### Finding the strain along [010] under uniaxial stress at which Mo4Se7S (Cm) reaches a given volume per atom

At which strain along [010] under uniaxial stress would the volume per atom of Mo4Se7S (Cm) come to 19.35 Å³, within 0.02 Å³? This was determined by PBE+D3(BJ) calculations in VASP. Runs were possible only at the following settings: -1.6, -0.8, 0, +0.8 and +1.6 %.

The search began at +0.8 %, which gave 19.53 Å³. The current value was too high, and stretching a crystal usually gives it more volume. Accordingly, 0 % was chosen as the next setting. Its run gave 19.43 Å³. A straight line through the last two runs reached the target at about -0.64 %. The nearest setting available was -0.8 %, which gave 19.34 Å³. The result lay close enough to the target of 19.35 Å³, so the search stopped here.